A survey of crystals of four elements for a target shear modulus

To identify, among 13 crystals of four elements, a crystal with a shear modulus of 21 GPa to within 3 GPa, MACE-MPA-0 calculations in MACE are carried out for one candidate after another. From earlier work, the mean nearest-neighbour distance is available for each of the candidates, and is collected in the following table.

```
candidate    structure  mean nearest-neighbour distance (Å)
Al3Ga2As4P        Imm2                                2.451
Mg3Hg3Se4S2         Cm                                2.561
AlIn5As2P4          Cm                                2.514
Al4GaCuO8        F-43m                                1.912
LaNdB4C4          P4/m                                1.785
Ca2Mg4Bi3As         Cm                                2.896
BaCaZr2O6         Cmcm                                2.219
Ba2AlSbO6       P4/mmm                                2.158
HfTaAlC          P-6m2                                2.390
Co2W2BP         Pmn2_1                                2.233
SrHf2PbS6         Amm2                                2.592
AlInCO            P3m1                                2.022
NiAu2Pd2Pt3       Fmm2                                2.739
```

Which candidate to try is decided with reference to crystals of four elements, for which earlier work shows that a larger mean nearest-neighbour distance is mostly accompanied by a lower shear modulus.

The calculation for BaCaZr2O6, the first candidate, yields 78 GPa. Being too high, the result points towards a larger mean nearest-neighbour distance. The choice falls on NiAu2Pd2Pt3 (2.739 Å), which gives 46 GPa. This is too high, so a crystal with a larger mean nearest-neighbour distance is taken next: Ca2Mg4Bi3As, whose mean nearest-neighbour distance is 2.896 Å. It gives 22 GPa. This is the crystal that was sought, and the search ends after three runs.